# Biaxial strain in the (001) plane as a control on the minimum direct gap of Tl2SnCl6 (Fm-3m)

Using r2SCAN in the unnamed plane-wave code, we look for the biaxial strain in the (001) plane that brings the minimum direct gap of Tl2SnCl6 (Fm-3m) to 2.70 eV, allowing a tolerance of 0.01 eV. It should be kept in mind that the calculations were restricted to -3.6, -2.4, -1.2 and 0 %.

Starting at 0 %, the result is 2.96 eV. Starting from an end setting, the search obtained a value above the target, so only settings on the opposite side remain under consideration. Of these, -2.4 % is taken next and gives 2.79 eV. Fitting a straight line to the last two results gives an estimate of about -3.7 %. The nearest available choice is -3.6 %, where the calculation returns 2.70 eV. The value falls within the tolerance, and the search stops here, having used three runs.